Which of 12 crystals of space group R-3m has a bulk modulus of 225 GPa, within 7 GPa? We calculate the bulk modulus one candidate at a time with PET-OMat-S in UPET 0.3.1.

Here is the mean nearest-neighbour distance of each candidate, as found in earlier calculations.

| candidate | mean nearest-neighbour distance (Å) |
|---|---|
| LaNdBi2 | 3.2854 |
| Al4Sn | 2.8715 |
| Pb5SeS4 | 3.0155 |
| HfCr4C5 | 2.0714 |
| TbLuTe2 | 3.0372 |
| Ge5Se4S | 2.8016 |
| TaCr4C5 | 2.0717 |
| In2Co3 | 2.5429 |
| GaFe3Bi | 2.5815 |
| AlRh | 2.5871 |
| LaCo2Si | 2.4883 |
| GaIn4Sb4As | 2.9430 |

In earlier results for crystals of space group R-3m, mean nearest-neighbour distance and bulk modulus mostly move in opposite directions: a larger mean nearest-neighbour distance tends to mean a lower bulk modulus.

The first candidate is LaCo2Si, with a bulk modulus of 80 GPa. Since the result is below the target, we pick a crystal with a smaller mean nearest-neighbour distance, namely HfCr4C5 (2.0714 Å). It gives 230 GPa. That meets the target of 225 GPa, and this crystal is the one we were after.